At which pressure does the phonon-limited resistivity at 300 K of TiAl (P4/mmm) come to 18.31 μΩ cm, within 0.10 μΩ cm? To answer this, PBEsol calculations are run in the unnamed code at several settings. Calculations are possible at 0, 2, 4, 6 and 8 GPa. Settings in between these values are not covered.

The first run, at 0 GPa, gives 19.67 μΩ cm. The first run used the setting at one end of the available range, and its result was too high. Only settings on one side of it remain, so the next run uses 4 GPa, which gives 18.37 μΩ cm. This value matches 18.31 μΩ cm within the tolerance, which ends the search.